Finding a crystal with a given density among crystals that contain oxygen

This study searches among 11 crystals that contain oxygen for one with a density of 6.73 g/cm³, to within 0.10 g/cm³, calculating candidates one by one with PBEsol in Quantum ESPRESSO 7.5.

The mean atomic mass of each candidate is known beforehand and appears in the table below.

```
candidate           mean atomic mass (u)
HfSiO4 (R-3m)                       45.1
Ti3SnO8 (P3m1)                      32.5
Ba2Ga2HgO6 (R-3m)                   64.6
BaZr2PbO6 (P4/mmm)                  62.3
Li2PbO3 (C2/c)                      44.8
Li2MnFeO4 (P2)                      23.6
LiVO3 (R-3)                         21.2
AlInO3 (Cc)                         38.0
ScNbO4 (Pc)                         33.6
CaZr3Pb2O9 (Amm2)                   58.1
Mn2O3 (Cmcm)                        31.6
```

Previous work on crystals that contain oxygen indicates that a higher mean atomic mass usually accompanies a higher density. This relation helps decide which candidate to try next.

For AlInO3, the first candidate, the result is 4.22 g/cm³. Since the last result is too low, BaZr2PbO6 is chosen next for its higher mean atomic mass of 62.3 u. The calculation gives 7.17 g/cm³. A straight line through the last two results puts the target at a mean atomic mass of about 58.7 u. Of the crystals left, CaZr3Pb2O9 comes nearest (58.1 u), and it gives 6.75 g/cm³. This crystal is therefore the one that was looked for, and the search ends here.